Among 9 films with (100) faces, the task is to find one with a minimum direct gap of 1.25 eV, within 0.10 eV. Candidates were run with PBEsol in VASP 6.6.1, one by one. Earlier calculations give the following values of mean nearest-neighbour distance for the candidates.

| candidate | crystal structure | film | mean nearest-neighbour distance (Å) |
|---|---|---|---|
| MgCdF4(100) | Cmmm | 13.9 Å | 2.028 |
| AlGa4As4P(100) | I-4m2 | 8.0 Å | 2.408 |
| ZrTiO4(100) | C2/m | 10.1 Å | 1.963 |
| Zn3TeSeS(100) | Imm2 | 8.1 Å | 2.377 |
| AlInAg2Se4(100) | I-4 | 12.0 Å | 2.446 |
| ZnCd2Hg2S5(100) | Imm2 | 6.1 Å | 2.431 |
| Al3GaO6(100) | – | 12 Å, Ga at the surface | 1.798 |
| ScInO3(100) | C2/m | 5.7 Å | 2.046 |
| TeSe(100) | C2 | 22.3 Å | 2.617 |

Earlier data on films with (100) faces point the way here. Those with a larger mean nearest-neighbour distance mostly show a smaller minimum direct gap.

The search begins with MgCdF4(100), which gives 3.07 eV.

Above the target, so the search turns to a larger mean nearest-neighbour distance. For AlInAg2Se4(100), with a mean nearest-neighbour distance of 2.446 Å, the result is 0.63 eV.

A straight-line estimate through the last two results lands at a mean nearest-neighbour distance of about 2.340 Å. Since Zn3TeSeS(100), at 2.377 Å, is closest among the rest, it was run next and gave 1.54 eV.

A linear estimate from the last two results points to a mean nearest-neighbour distance near 2.399 Å. The closest remaining candidate is AlGa4As4P(100), at 2.408 Å, which yields 1.26 eV.

This crystal meets the target of 1.25 eV and is the one we wanted. The search took four runs.